Share of W replaced by Ti and the density of W (bcc)

Target: a density of 12.1 g/cm³ ± 0.7 g/cm³ for W (bcc), by adjusting the share of W replaced by Ti. Calculations: MACE-MPA-0, MACE 0.3.16. Only the settings 0, 25, 50, 75 and 100 % are available for runs.

The search begins at 100 %, with a result of 4.7 g/cm³. Since the first run already sat at the end of the range and fell short of the target, only settings on one side are left. Next is 50 %: 12.1 g/cm³. With this result inside the tolerance, the search is complete.